### Ce3HfO8 (P4/mmm): lattice parameter a as controlled by pressure

Target: a lattice parameter a of 3.775 Å ± 0.001 Å for Ce3HfO8 (P4/mmm). The setting varied is pressure, and each run is a PET-OMat-S calculation in UPET. The available settings are limited to 0, 1.5, 3 and 4.5 GPa.

At 0 GPa, the starting point, the result is 3.785 Å. The current value is too high, and pressure usually shortens the lattice parameters. The search therefore continued with 3 GPa, which produced 3.766 Å. Drawing a straight line through the last two results puts the target near 1.6 GPa. At 1.5 GPa, the nearest setting available, the value is 3.775 Å. This meets the target within the tolerance, and the search finished after three runs.